Searching aluminium vacancies for a target defect formation energy

The question is which of 11 aluminium vacancies has a defect formation energy of 4.926 eV within 0.200 eV. To answer it, we calculate the defect formation energy with PET-OMat-S in UPET, taking the candidates one by one.

Earlier calculations provide the outward shift of the neighbours for each of the candidates, and we collect these values in the table that follows.

| candidate | crystal structure | defect | mean outward shift of neighbours (Å) |
|---|---|---|---|
| AlIn2PN2 | Cm | Al vacancy (next to 1 N), cell of 35 atoms | 0.09 |
| AlCoNi | P3m1 | Al vacancy, cell of 26 atoms | -0.03 |
| MgAl2Cu | Cmcm | Al vacancy, cell of 31 atoms | -0.03 |
| AlGaInAs3 | P3m1 | Al vacancy, cell of 23 atoms | -0.11 |
| AlMo3 | Pm-3n | Al vacancy, cell of 31 atoms | -0.04 |
| Al8As5P3 | R3m | Al vacancy (site 3 of 8), cell of 47 atoms | -0.01 |
| Al2Ru | Fddd | Al vacancy, cell of 23 atoms | -0.07 |
| ThAl4C4 | I4/m | Al vacancy, cell of 26 atoms | 0.12 |
| TaNb2Al12Mo | Pmmm | Al vacancy (site 3 of 6), cell of 31 atoms | -0.05 |
| AlIn2N3 | Cmc2_1 | Al vacancy, cell of 23 atoms | 0.32 |
| Al2AsP | P3m1 | Al vacancy (next to 1 As and 3 P), cell of 35 atoms | -0.06 |

Among aluminium vacancies, a larger outward shift of the neighbours has mostly gone together with a higher defect formation energy in earlier results. We use this trend to decide which candidate to try next.

The search opens with the Al vacancy in Al2Ru, whose calculated defect formation energy is 2.186 eV. Since the value is too low, the search turns to a larger outward shift of the neighbours, choosing the Al vacancy in AlIn2PN2 (0.09 Å). It gives 5.223 eV. This is too high, so a crystal with a smaller outward shift of the neighbours is chosen next: the Al vacancy in Al8As5P3, with an outward shift of the neighbours of -0.01 Å. It gives 4.881 eV. The result lies close enough to the target of 4.926 eV, and this crystal is therefore the one sought.